The aim is a density of 3.3 g/cm³, within 0.2 g/cm³, among 11 crystals of space group Pm. Each candidate gets its own PBEsol calculation in VASP 6.6.1.

Below, each candidate with its mean atomic mass, which is known beforehand.

| candidate | mean atomic mass (u) |
|---|---|
| Zr2Ta3NbSn2 | 131.95 |
| B4PN3 | 14.53 |
| AlGa3SbAs3 | 72.83 |
| Mg2ZnHgS4 | 55.35 |
| FeCo2NiB4 | 34.46 |
| AlGa2InO6 | 37.72 |
| Rb2Y2S3O | 57.62 |
| AlGa7Sb3As5 | 78.43 |
| Ga3InAs2N2 | 62.73 |
| TaNbW2Se8 | 106.11 |
| YScAlGaN4 | 35.82 |

For crystals of space group Pm, past results show a higher mean atomic mass usually together with a higher density. Candidates are picked accordingly.

A first calculation on Mg2ZnHgS4 returns 4.1 g/cm³. Too high. Next is AlGa2InO6, which has a lower mean atomic mass (37.72 u), giving 5.7 g/cm³. So the rule of thumb fails for AlGa2InO6, whose result moved away from the target. Other factors besides mean atomic mass are at work, and the search continues. With the value too high, B4PN3 comes next for its lower mean atomic mass of 14.53 u, and it gives 3.3 g/cm³. This is the crystal we were looking for, so the search stops here.